The aim of this numerical experiment is to find the biaxial strain in the (001) plane at which the in-plane stress of WO3 (ReO3 type) reaches 4.89 GPa, within 1.00 GPa, using PBEsol calculations in ABINIT 10.8.3. Runs are available at -1.5, -0.75, +0.75 and +1.5 % and at no other setting.

A first calculation at +1.5 % gives a value of 9.46 GPa.
As the current result is too high and more stretching needs more tensile stress, the search continues on the side this indicates, with -0.75 %. That run gives -5.42 GPa.
Fitting a straight line to the last two results suggests a setting of about +0.81 %. The run at +0.75 %, which is closest to this estimate, gives 4.95 GPa.
Since this falls inside the tolerance, the search ends, after three runs in total.

For reference, all runs are summarized below in the order in which they were made.

```
strain (%)  in-plane stress (GPa)
1.5                          9.46
-0.75                       -5.42
0.75                         4.95
```